The aim of this search is to find which of 10 crystals of space group R3m that contain nitrogen has a density of 10.8 g/cm³, within 0.3 g/cm³. The density is calculated for one candidate at a time with r2SCAN in VASP. For all candidates the mean atomic mass is available in advance. The values are as follows.

```
candidate  mean atomic mass (u)
Al4Sb2PN                   49.6
ZrHf2CN                    94.8
B4As2PN                    29.8
HfTaCN                     96.4
HfNbCN                     74.4
Sc4GaN5                    32.0
AlInSbN                    69.4
HfVCN                      63.9
TiRuCN                     43.7
Sc2In2BN5                  40.0
```

For crystals of space group R3m that contain nitrogen, a higher mean atomic mass has mostly been accompanied by a higher density in earlier results. This relation is used to direct the search.

1. The first candidate is HfVCN, whose density comes out as 10.2 g/cm³.
2. As the value is too low, the search moved to a higher mean atomic mass, taking AlInSbN (69.4 u). The outcome was 5.3 g/cm³.
3. The result for AlInSbN moved away from the target, contrary to the rule of thumb, which indicates that mean atomic mass is not the only factor. The search continues. Because the result is too low, a candidate with a higher mean atomic mass followed, namely HfTaCN with 96.4 u. The calculated value is 14.0 g/cm³.
4. The result lies above the target. Accordingly, HfNbCN was selected, whose mean atomic mass of 74.4 u is lower. Its calculation yielded 10.8 g/cm³.

As this agrees with the target of 10.8 g/cm³, the crystal in question is the one sought, found after four runs.